On the biaxial strain in the (0001) plane required for a prescribed band gap of Zn2GeSnO6 (R3)

At which biaxial strain in the (0001) plane does the band gap of Zn2GeSnO6 (R3) come to 2.323 eV, within 0.030 eV? This is determined from LDA calculations carried out in GPAW. The available runs are restricted to -2.4, -1.2, 0, +1.2 and +2.4 %, and no intermediate settings can be computed.

The initial run is made at 0 % and yields 2.046 eV. As the result is too low and its dependence on the setting is not yet known, a second run follows at -2.4 %, which yields 2.303 eV. This value meets the target of 2.323 eV within the tolerance, and no further run is needed.